At which share of P replaced by As does the mean nearest-neighbour distance of La2Be3P4 (P-6m2) come to 2.353 Å, within 0.004 Å? Calculations with PBE, run in GPAW 26.7.0, are used to settle this. Runs are possible only at the following settings: 0, 25, 50, 75 and 100 %.

The search begins at 100 %, where the calculation gives 2.393 Å.

With the starting setting at the edge of what is available and its result above the target, the search can only proceed in one direction. It moves to 50 %, where the calculation returns 2.354 Å. With this, the target of 2.353 Å is met within the tolerance, and no further runs are needed.